**Searching crystals of space group I-4m2 for a target density**

Using SevenNet-0+D3(BJ) in SevenNet, we calculate the density of 12 crystals of space group I-4m2 one at a time until we find one that reaches 7.3 g/cm³ within 0.1 g/cm³.

As a guide, the following table gives the known mean atomic mass of each candidate.

\begin{tabular}{lr}
\hline
candidate & mean atomic mass (u) \\
\hline
CdHg4S5 & 107.5 \\
CdHg4Te5 & 155.3 \\
Be4CdSe5 & 54.3 \\
ZrTiO4 & 33.8 \\
Mg4CdSe5 & 60.4 \\
CdHg4Se5 & 131.0 \\
Ti2SiSnO8 & 30.9 \\
ZrHfSi2O8 & 37.8 \\
Zn4CdSe5 & 76.9 \\
ScTaSi2O8 & 34.2 \\
Lu2AsPO8 & 48.7 \\
LaTaSi2O8 & 42.0 \\
\hline
\end{tabular}

Our choice is guided by earlier results for crystals of space group I-4m2, in which a higher mean atomic mass mostly went along with a higher density. The first candidate is ScTaSi2O8, and the calculation gives a density of 5.4 g/cm³. To raise the result, a candidate with a higher mean atomic mass is selected: CdHg4S5 (107.5 u), giving 6.9 g/cm³. The straight line through the two most recent results reaches the target at a mean atomic mass of about 127.0 u. Choosing the nearest remaining crystal, CdHg4Se5 with 131.0 u, we find 7.4 g/cm³. With this result inside the tolerance, we have found the crystal we were looking for.